Search over 14 crystals of three elements for a minimum direct gap of 9.5 eV, within 0.2 eV. Method: HSE06@PBE. Program: GPAW. One candidate per run. Structures were relaxed with r2SCAN before these calculations. For every candidate, the mean atomic mass is already known. It is listed below.

```
candidate	mean atomic mass (u)
YTlS2 (R-3m)	89
Li2W2O7 (P-1)	45
TaNO (P2_1/c)	70
Y3AlN4 (Cm)	44
Ca2BrN (R-3m)	44
Cs2HI (P4/mbm)	98
NaMgF3 (Pnma)	21
GaIn4P5 (Imm2)	68
Ge3Sn3N8 (P-6)	49
YIn4N5 (I4/m)	62
MgWO4 (P2/c)	45
Ga5InP6 (Cm)	54
CsGeI3 (R3m)	117
CsAsI4 (Cmmm)	119
```

For crystals of three elements, earlier results indicate that the minimum direct gap is mostly smaller where the mean atomic mass is higher. The search uses this to decide which candidate to try.

1. The first candidate is Ge3Sn3N8. Its minimum direct gap is 2.0 eV.
2. This is too low. The next candidate is NaMgF3, whose mean atomic mass is lower, at 21 u. It gives 9.4 eV.

This is the crystal searched for. The search ends.